Aim: find the strain along [100] under uniaxial stress at which HfTiV2O8 (Cmm2) has a mean nearest-neighbour distance of 1.8891 Å, within 0.0020 Å. Calculations with PBE in VASP. Available settings for the runs: -2.4, -1.2, 0, +1.2 and +2.4 %. No other values can be run.

The first calculation, at +1.2 %, yields 1.9026 Å.
Current value: too high. Since stretching a crystal usually moves its atoms apart, the next setting is 0 %. Result: 1.8969 Å.
A straight line through the last two runs reaches the target at about -1.6 %. Nearest available setting -1.2 %: 1.8881 Å.
That meets the target 1.8891 Å within tolerance. Search stopped after three runs.